To find the biaxial strain in the (111) plane at which Ca3In (Fm-3m) has a volume per atom of 31.606 Å³ (within 0.060 Å³), I ran a series of PBEsol calculations in VASP. It should be said that the calculations are restricted to -0.75, 0, +0.75 and +1.5 %.

At 0 %, the calculation gives 31.194 Å³.

At this point the result is too low. It is known that stretching a crystal usually gives it more volume, so the search moves to +0.75 %. This gives 31.595 Å³. The result is within the tolerance, which ends the search after two runs.